## Finding the pressure that brings TiAl (P4/mmm) to a chosen change in volume per atom

We look for the pressure that brings the change in volume per atom of TiAl (P4/mmm) to −1.67 %, within 0.20 %, using PBEsol calculations in the unnamed code. We can compute the crystal only at 2, 4, 6 and 8 GPa.

The first run, at 8 GPa, gives −5.76 %.

No setting lies past the first one, and that first run gives a value that is too low. The search therefore turns to the remaining side and tries 4 GPa, which produces −3.08 %.

A straight line through the last two runs reaches the target at about 1.9 GPa. The nearest available setting is 2 GPa, and it gives −1.59 %.

This result lies close enough to the target of −1.67 %, and the search ends after three runs.